## Finding the strain along [0001] under uniaxial stress at which MoC (WC type) attains a chosen mean nearest-neighbour distance

This section concerns the strain along [0001] under uniaxial stress needed for the mean nearest-neighbour distance of MoC (WC type) to reach 2.189 Å, within a tolerance of 0.001 Å. I ran r2SCAN calculations in GPAW at successive settings. Calculations can be carried out only at the following settings: -1, -0.5, 0, +0.5 and +1 %.

I began at 0 % and obtained 2.193 Å. The value obtained so far was too high. Since stretching a crystal usually moves its atoms apart, I chose -1 % as the next setting, which gave 2.186 Å. A linear estimate from the last two runs places the target near -0.57 %. I therefore ran at -0.5 %, the closest setting available, and obtained 2.189 Å. This is close enough to 2.189 Å to fall within the tolerance, so no further runs were needed.